# Finding the biaxial strain in the (001) plane that gives Mg2SO (P4/mmm) a target strain normal to the plane

At which biaxial strain in the (001) plane does the strain normal to the plane of Mg2SO (P4/mmm) come to -0.526 %, within 0.050 %? To answer this, PET-MAD-S 1.6+D3(BJ) calculations are run in UPET 0.3.1 at several settings. No run can be made at settings other than -1, -0.5, +0.5 and +1 %.

At -1 %, the first calculation gives 0.523 %. The current result is too high. Since a crystal that is stretched in a plane usually gets thinner across it, the next setting is chosen on the side that corrects this, which is -0.5 %. It gives 0.263 %. A linear estimate from the last two results places the target near +1.02 %. The next run is therefore at +1 %, the closest setting available, and it gives -0.499 %. This result is within the tolerance, so the search ends here.